### Searching crystals that contain titanium for a wanted formation energy

Of 13 crystals that contain titanium, I want the one whose formation energy is -0.59 eV/atom, within 0.10 eV/atom. Calculations with PW91 in VASP 6.6.1 are done for one candidate at a time.

For each candidate, the table below lists the mean nearest-neighbour distance from earlier calculations.

| candidate | mean nearest-neighbour distance (Å) |
|---|---|
| TiB (Pnma) | 2.08 |
| HfTiO4 (P2_12_12) | 1.96 |
| ZrTiPb2O6 (R3m) | 2.07 |
| Hf3Ti2N5 (I4/mmm) | 2.19 |
| Sr2TiNbO6 (P4/mmm) | 2.15 |
| TiAlCo2 (P4/mmm) | 2.52 |
| TiNiGe (half-Heusler) | 2.46 |
| TiTaSi (P3m1) | 2.70 |
| HfTiO4 (P4/nbm) | 1.93 |
| TiSe (CsCl type) | 2.78 |
| ZrTiPb2O6 (Amm2) | 2.04 |
| Ca2TiSiO6 (Fm-3m) | 1.98 |
| Ti4ZnAu (C2/m) | 2.79 |

Among crystals that contain titanium, the mean nearest-neighbour distance and the formation energy have mostly risen together in earlier results: where the mean nearest-neighbour distance is larger, the formation energy is usually higher. The search uses this as a guide. Starting with TiB, the formation energy is -0.83 eV/atom. Too low, so I pick Sr2TiNbO6, whose mean nearest-neighbour distance is larger at 2.15 Å. Its result is -3.06 eV/atom. Against the tendency, Sr2TiNbO6 moved the value away from the target. Mean nearest-neighbour distance is clearly not all that counts. I continue. Since the value is too low, a larger mean nearest-neighbour distance is needed. Ti4ZnAu has 2.79 Å and gives -0.27 eV/atom. A straight line through the last two results puts the target at a mean nearest-neighbour distance of about 2.72 Å. Of those left, TiTaSi comes nearest (2.70 Å). It gives -0.07 eV/atom. The result for TiTaSi moved away from the target, against the rule of thumb, so mean nearest-neighbour distance is not all that matters. The search continues. Since the value is too high, a smaller mean nearest-neighbour distance is needed. TiAlCo2 has 2.52 Å and gives -0.57 eV/atom. So this is the crystal that fits the target of -0.59 eV/atom. The search ends after five runs.